Finding the biaxial strain in its plane that gives Sb2TeSe2 (single layer) the wanted band gap

Using PBE+D3(BJ) in SIESTA 5.4.2, we look for the biaxial strain in its plane at which the band gap of Sb2TeSe2 (single layer) equals 0.908 eV to within 0.010 eV. We did not relax the structures again, since they had already been relaxed with LDA. Keep in mind that calculations are available only at -1.6, -0.8, 0, +0.8 and +1.6 %, so the answer has to be one of these settings.

At 0 %, the first calculation yields 0.809 eV.

The result falls short of the target. A second point is needed to see the trend, and at +0.8 % we find 0.714 eV.

A linear estimate from the last two points puts the target near −0.83 %. We take the closest setting, −0.8 %, and obtain 0.915 eV.

The result lies within the tolerance, and we are done.